Screening crystals that contain tellurium for a target minimum direct gap

Which of 15 crystals that contain tellurium has a minimum direct gap of 2.4 eV within 0.1 eV is determined by r2SCAN calculations in the unnamed code, one candidate at a time.

From earlier calculations, the candidates have the following formation energies.

| candidate | formation energy (eV/atom) |
|---|---|
| Be4Te3O (P-43m) | -0.66 |
| Mg2Zn2CdTe5 (Imm2) | -0.75 |
| LaBiTe2O (P4/nmm) | -1.72 |
| NaGa2CuTe4 (I-42m) | -0.45 |
| BaZrAg2Te4 (Cmm2) | -0.88 |
| Al2TeSe4 (I4/m) | -0.73 |
| Ca4TeSe3 (Pm-3m) | -2.19 |
| Sn2Te5 (C2/m) | -0.10 |
| Zn2Pb3Te4Se (C2/m) | -0.43 |
| Mg5CdTe6 (P31m) | -0.98 |
| Pb8Te4SeS3 (R-3m) | -0.58 |
| Zn4Te2SeS (P3m1) | -0.68 |
| Cd4Te3Se (P-4m2) | -0.61 |
| Sc2SnTe (I-42d) | -0.53 |
| Ca2AlAgTe4 (I-42m) | -1.00 |

Among crystals that contain tellurium, a higher formation energy has mostly gone with a smaller minimum direct gap in earlier results. The search uses this as a guide.

The search begins with Al2TeSe4, at 2.1 eV. Since the value falls short of the target, BaZrAg2Te4 follows, with a lower formation energy (-0.88 eV/atom) and a result of 1.8 eV. The result for BaZrAg2Te4 moved away from the target, against the rule of thumb, so the formation energy does not decide alone. The search continues. To raise the result, Ca2AlAgTe4 is chosen for its lower formation energy of -1.00 eV/atom. It gives 2.2 eV. To raise the result, LaBiTe2O is chosen for its lower formation energy of -1.72 eV/atom. It gives 0.9 eV. The rule of thumb fails for LaBiTe2O, whose result moved away from the target. So the formation energy alone does not determine the outcome. The search continues. To raise the result, Ca4TeSe3 is chosen for its lower formation energy of -2.19 eV/atom. It gives 2.3 eV. This crystal satisfies the target within tolerance and is the one sought.